The target is a density of states near the Fermi level of 0.93 states/eV per atom for NbW (Cmmm), within 0.02 states/eV per atom. The setting to vary is the thickness of a film with (010) faces. Each run uses r2SCAN in VASP 6.6.1. We can run the calculation at 4.5, 6.8, 9.1 and 11.3 Å, and at no other setting.

At 4.5 Å, the first run yields 1.15 states/eV per atom. An extreme setting was tried first. The value there is too high. Only one direction is left open. Setting 9.1 Å is run next. It yields 0.79 states/eV per atom. The target lies between the results at 4.5 Å and 9.1 Å. So the next run is at 6.8 Å, between them. It gives 0.93 states/eV per atom. The result is close enough to 0.93 states/eV per atom. No further run is needed.